**Selection of crystals of four elements by formation energy**

This search looked among 12 crystals of four elements for one with a formation energy of -0.4369 eV/atom, within 0.0800 eV/atom. Candidates were calculated one after another using PBE in VASP. For each candidate, the mean nearest-neighbour distance from earlier calculations is given here.

```json
[
  {"candidate": "Ca8ZnCuO10 (R-3m)", "mean nearest-neighbour distance (Å)": 2.351},
  {"candidate": "Sc6AlInN8 (Pm)", "mean nearest-neighbour distance (Å)": 2.215},
  {"candidate": "AlAuSeS (R3m)", "mean nearest-neighbour distance (Å)": 2.591},
  {"candidate": "Li4CdPdPb2 (R3m)", "mean nearest-neighbour distance (Å)": 2.803},
  {"candidate": "Sr2VSbO6 (Pm)", "mean nearest-neighbour distance (Å)": 1.996},
  {"candidate": "Mn4Te2SeS (R3m)", "mean nearest-neighbour distance (Å)": 2.574},
  {"candidate": "LaAgSO (P4/nmm)", "mean nearest-neighbour distance (Å)": 2.537},
  {"candidate": "Zr2ZnInNi (Cmmm)", "mean nearest-neighbour distance (Å)": 2.636},
  {"candidate": "ScAlInN3 (C2/c)", "mean nearest-neighbour distance (Å)": 2.148},
  {"candidate": "TiTl2CdTe4 (I-42m)", "mean nearest-neighbour distance (Å)": 2.883},
  {"candidate": "TiMoCS (P-6m2)", "mean nearest-neighbour distance (Å)": 2.246},
  {"candidate": "MgZnCd2Se4 (Pm)", "mean nearest-neighbour distance (Å)": 2.567}
]
```

For crystals of four elements, earlier results indicated that the formation energy is mostly higher where the mean nearest-neighbour distance is larger. This was used to pick candidates. The first candidate was MgZnCd2Se4, with a formation energy of -0.7845 eV/atom. The value fell short of the target, so the search moved to a larger mean nearest-neighbour distance, taking Zr2ZnInNi (2.636 Å). It gave -0.4149 eV/atom. The value was within the tolerance, so this crystal was taken as the result of the search.